For BaTiO3 (R3m), we look for the biaxial strain in the (11-20) plane that brings the band gap to 4.56 eV, to within 0.02 eV, using HISS calculations in the unnamed code. The geometries come from an earlier relaxation with r2SCAN. For this, the options are -1.6, -0.8, 0, +0.8 and +1.6 %, with nothing outside that list.

First up is +1.6 %, giving 4.80 eV.

Run one used an extreme setting, and its value was too high. That leaves settings on one side only, and +0.8 % comes next, giving 4.74 eV.

By a linear estimate from the last two points, the target sits at about -1.60 %. The run at -1.6 %, the closest available, gives 4.41 eV.

Drawing a straight line through the last two results puts the target near -0.51 %. We run the nearest available setting, -0.8 %, and get 4.55 eV.

This is close enough to 4.56 eV, and the search ends.